### Searching crystals of three elements for a given longitudinal speed of sound

Which of 13 crystals of three elements has a longitudinal speed of sound of 3.8 km/s, within 0.2 km/s? I calculate the longitudinal speed of sound with PBEsol in VASP 6.6.1, one candidate at a time. From earlier calculations I already know the mean nearest-neighbour distance of each candidate:

| candidate | structure | mean nearest-neighbour distance (Å) |
|---|---|---|
| MgCdSe2 | R-3m | 2.76 |
| Sc5GaN6 | C2/m | 2.20 |
| ScAsO4 | Cmmm | 1.88 |
| LaRu2P2 | I4/mmm | 2.49 |
| GaIn2As3 | I-4m2 | 2.56 |
| CdSn2Cl6 | P-31m | 2.68 |
| Cs3MgCl5 | I4/mcm | 2.83 |
| Ca3Al2Si2 | Immm | 2.76 |
| MgSnN2 | R-3m | 2.23 |
| CsCaF3 | cubic perovskite | 2.44 |
| TiNiSn | half-Heusler | 2.54 |
| LiScO2 | Pnma | 2.00 |
| GaInS3 | R3c | 2.41 |

Among crystals of three elements, a larger mean nearest-neighbour distance mostly goes with a lower longitudinal speed of sound, as earlier results show. This tells me which candidate to try.

First I calculate Cs3MgCl5, which gives 2.7 km/s.

That is too low, so I turn to a crystal with a smaller mean nearest-neighbour distance: CdSn2Cl6, whose mean nearest-neighbour distance is 2.68 Å. It gives 3.7 km/s.

That matches the target of 3.8 km/s, and I stop after two runs.